The task is to find the strain along [1-100] under uniaxial stress at which HfSeS (P3m1) has a band gap of 1.182 eV, within 0.010 eV. The calculations are carried out with G0W0@PBE in ABINIT. Each crystal structure was first relaxed with PBE+D3(BJ), and the calculations were then performed on the relaxed structures. The runs are restricted to -1.5, -0.75, 0, +0.75 and +1.5 %, and no other settings can be used.

At +1.5 %, the first calculation gives 1.289 eV. At the extreme setting the value is too high. With no setting further out to try, the search has to continue on the opposite side, and +0.75 % is the next candidate. Its result is 1.280 eV. The last step went in the right direction but not far enough, so the next run is at -0.75 %. It gives 1.179 eV. This is within the tolerance, so the search stops here.